To find the share of Cl replaced by I giving CsPbCl3 (cubic perovskite) a density of 4.1 g/cm³ (tolerance 0.1 g/cm³), a series of r2SCAN calculations was carried out in GPAW 26.7.0. Calculations are available only at 0, 33.3, 66.7 and 100 %.

The first run, at 33.3 %, gives 4.3 g/cm³. The value is above the target. One run alone does not indicate the direction, so a second is made at 0 %, giving 4.1 g/cm³. That is close enough to the target of 4.1 g/cm³, and the search stops after two runs.